Which of 12 crystals of space group R-3m has a mean nearest-neighbour distance of 2.8283 Å, within 0.0300 Å? We calculate the mean nearest-neighbour distance for one candidate at a time, with MACE-MPA-0 in MACE. The mean atomic mass needs no new calculation. The table shows it for each candidate.

| candidate | mean atomic mass (u) |
|---|---|
| NiRuGe4 | 75 |
| LaNi2Si | 71 |
| Mg3Cu2O5 | 28 |
| Zr3TiN4 | 47 |
| MgCu4O5 | 36 |
| TiMo3 | 84 |
| NiAg | 83 |
| Ni3Ag2 | 78 |
| Y2AsTe | 95 |
| InPd | 111 |
| LuTlS2 | 111 |
| FeAg | 82 |

Among crystals of space group R-3m, a higher mean atomic mass mostly goes with a larger mean nearest-neighbour distance, as earlier results show. This guides our next pick.

We start with NiRuGe4. The result is 2.5035 Å. We need a higher value, so we move to a higher mean atomic mass. InPd has 111 u and gives 2.8052 Å. This is within the tolerance of the target, and the search stops after two runs.